At which thickness of a hydrogen-capped film with (0001) faces does the band gap of C (P6_3/mmc) come to 2.625 eV, within 0.009 eV? We answer this with LDA calculations in ABINIT. All calculations use structures relaxed with r2SCAN. Calculations can be run at 6.2, 8.3, 10.4 and 12.5 Å and at no other settings.

The first result, at 8.3 Å, is 2.537 eV. Too low. One point gives no direction, so the second run is at 12.5 Å, giving 2.442 eV. The last step moved away from the target. At 6.2 Å, on the other side, the result is 2.627 eV. This is close enough to the target, and the search ends after three runs.